The question addressed here is which biaxial strain in the (0001) plane brings the density of WMoSe2S2 (P-6m2) to 7.50 g/cm³, to within 0.01 g/cm³, and it is answered by a series of GFN1-xTB calculations with tblite 0.8.0. Only the settings -1, -0.5, 0, +0.5 and +1 % are admissible in the runs, which means that the search proceeds over these values alone.

At 0 %, the starting point of the search, the result is 7.63 g/cm³.

As the current result is too high and stretching a crystal usually lowers its density, the search continues on the side this indicates, with +1 %. That run gives 7.50 g/cm³. That is close enough to the target, so the search stops at this point, having taken two runs.